For 12 crystals that contain strontium, the question is which one has an effective electron mass of 0.505 mₑ within 0.020 mₑ. Runs use rSCAN with Quantum ESPRESSO 7.5, one crystal at a time. The geometries were relaxed with r2SCAN prior to these calculations.

For each candidate, the band gap is known from earlier calculations:

```json
[
  {"candidate": "SrCaO2", "structure": "R-3m", "band gap (eV)": 3.93},
  {"candidate": "BaSrHfTiO6", "structure": "P4/mmm", "band gap (eV)": 2.31},
  {"candidate": "BaSrZrTiO6", "structure": "F-43m", "band gap (eV)": 2.95},
  {"candidate": "BaSrO4", "structure": "P4/mmm", "band gap (eV)": 3.01},
  {"candidate": "SrO", "structure": "rock salt", "band gap (eV)": 3.81},
  {"candidate": "SrSc2TiO6", "structure": "R32", "band gap (eV)": 2.57},
  {"candidate": "SrO2", "structure": "I4/mmm", "band gap (eV)": 3.48},
  {"candidate": "SrTiO3", "structure": "Imma", "band gap (eV)": 2.40},
  {"candidate": "BaSrO4", "structure": "Pmmn", "band gap (eV)": 2.89},
  {"candidate": "BaSrTi2O6", "structure": "I4mm", "band gap (eV)": 2.34},
  {"candidate": "BaSrHf2O6", "structure": "Cmcm", "band gap (eV)": 4.10},
  {"candidate": "SrAu2O4", "structure": "I4_1/a", "band gap (eV)": 1.87}
]
```

Earlier results for crystals that contain strontium show that those with a larger band gap mostly have a smaller effective electron mass. This trend guides the choice of candidates, and it applies only to crystals that contain strontium. A first calculation for SrSc2TiO6 yields 1.131 mₑ. This is too high, so a crystal with a larger band gap is next: SrO2, with 3.48 eV. It gives 0.596 mₑ. A linear estimate through the last two points gives a band gap of about 3.63 eV, so SrO, at 3.81 eV, is next. It yields 0.515 mₑ. This matches the target of 0.505 mₑ within the tolerance, so the crystal is the one looked for.